Among 9 films with (110) faces, we look for one with a minimum direct gap within 0.200 eV of 3.241 eV. Calculations with r2SCAN in the unnamed plane-wave code are run for one candidate at a time.

For each candidate the mean nearest-neighbour distance is already known from earlier calculations:

```
candidate	crystal structure	film	mean nearest-neighbour distance (Å)
ScPdSb(110)	half-Heusler	8.9 Å	2.6603
AlAgSe2(110)	I-42d	4.3 Å	2.3911
SrF2(110)	fluorite	6.1 Å	2.4448
AgGaS2(110)	I-42d	6.0 Å	2.2833
Ga2SbAs(110)	–	9 Å, As at the surface	2.5178
YPO4(110)	I4_1/amd	12.2 Å	1.6669
TiO2(110)	C2/m	10.7 Å	1.8237
Si2N2O(110)	Cmc2_1	14.1 Å	1.6516
GaAlAs2(110)	I-42d	6.0 Å	2.4362
```

Among films with (110) faces, a larger mean nearest-neighbour distance mostly goes with a smaller minimum direct gap, according to earlier results. We use this to choose the next candidate. The search starts with Ga2SbAs(110), which gives 1.011 eV. The result is below the target. We therefore turn to a crystal with a smaller mean nearest-neighbour distance, namely AgGaS2(110) (2.2833 Å), and obtain 2.381 eV. Too low. A smaller mean nearest-neighbour distance should help, so the next candidate is TiO2(110), with a mean nearest-neighbour distance of 1.8237 Å. It gives 3.241 eV. This crystal meets the target of 3.241 eV within the tolerance, so it is the one we wanted.